Runs with LDA in the unnamed code are used to find the uniaxial strain along x that brings the energy above the undeformed crystal of GaCuSe2 (chalcopyrite) to 6.2 meV/atom, within 0.3 meV/atom. The choice is limited to -3, -2.25, -1.5 and -0.75 %, since runs are possible only there.

The search starts at -0.75 %, which gives 0.4 meV/atom. So far the result is too low, and the energy rises as the crystal is deformed further. The search therefore continues with -1.5 %, giving 1.6 meV/atom. The step was in the right direction but too short. Going on to -2.25 % gives 3.5 meV/atom. Right direction, not far enough: the next run, at -3 %, gives 6.4 meV/atom. This meets the target of 6.2 meV/atom within the tolerance after four runs.

Below, each run appears in the order in which it was made.

| strain (%) | energy above the undeformed crystal (meV/atom) |
|---|---|
| -0.75 | 0.4 |
| -1.5 | 1.6 |
| -2.25 | 3.5 |
| -3 | 6.4 |